At what share of Ge replaced by C does the lattice parameter b of Si3Ge3N8 (Pm) reach 2.71 Å, within 0.01 Å? Calculations with PBEsol in GPAW answer this question. The settings open to calculation are 0, 33.3, 66.7 and 100 %.

Starting at 33.3 %, we obtain 2.92 Å.

The first result is too high. A second run at 66.7 % is needed to see the trend, and it gives 2.80 Å.

A linear estimate from the last two runs puts the target near 92 %. We run at 100 %, the closest available setting, and obtain 2.71 Å.

The tolerance is satisfied. The search therefore ends.